### Screening of crystals of three elements for a target minimum direct gap

The aim was to identify, among 14 crystals of three elements, a crystal whose minimum direct gap equals 2.74 eV to within 0.10 eV. Calculations at the PBE+D3(BJ) level were run with GPAW 26.7.0 for one candidate at a time. Prior to these calculations, the structures were relaxed with PBEsol. The table below gives the previously known mean atomic mass of each candidate.

```
candidate                   mean atomic mass (u)
CsPbBr3 (cubic perovskite)                 116.0
BaAg2S2 (P-3m1)                             83.4
Si3Pb3N8 (R3)                               58.4
Al5GaSb6 (P3m1)                             77.9
AlGa2N3 (Cm)                                34.7
Ga2AsP (I-42d)                              61.3
AlPO4 (P2_1)                                20.3
NaSbTe2 (R-3m)                             100.0
Ca2NF (P-3m1)                               28.3
CsPbBr3 (Amm2)                             116.0
LiNO3 (R-3c)                                13.8
AlGa2Sb3 (Imm2)                             88.6
SrSb2O6 (P-31m)                             47.5
LiGaS2 (P-3m1)                              35.2
```

In earlier results for crystals of three elements, candidates with a higher mean atomic mass mostly showed a smaller minimum direct gap. The search is directed accordingly.

The calculations began with NaSbTe2, whose minimum direct gap came out as 1.07 eV. Since the last result was too low, a candidate with a lower mean atomic mass was taken. For Si3Pb3N8 (58.4 u), 0.41 eV was obtained. For Si3Pb3N8, the deviation from the target increased, in contradiction to the rule of thumb. Factors other than the mean atomic mass must contribute, and further candidates were considered. A result below the target was obtained, so AlPO4 was selected, having a lower mean atomic mass of 20.3 u. The calculation gave 5.60 eV. Drawing a straight line through the previous two results pointed to a mean atomic mass of about 41.3 u. Among those left, LiGaS2 (35.2 u) was closest. Its result was 2.17 eV. A linear estimate from the last two results indicated a mean atomic mass of about 32.7 u. The nearest remaining candidate, AlGa2N3 (34.7 u), yielded 2.69 eV. This crystal meets the tolerance and is recorded as the result of the search, which required five runs.